The task is set for Bi2TeSeS (single layer). At which biaxial strain in its plane does its band gap come to 1.253 eV, within 0.008 eV? Calculations with PBEsol in GPAW are used to answer this. Available settings: -1.5, -0.75, 0, +0.75 and +1.5 %. No other settings can be run.

The first run is made at 0 %. It gives 1.208 eV. This is too low. From one run, the direction is not known. So a second run is made at +0.75 %. It gives 1.167 eV. By a linear estimate, about -0.82 % is needed. This is rounded to -0.75 %. There, 1.251 eV is obtained. The result is close enough to 1.253 eV, and the search is complete.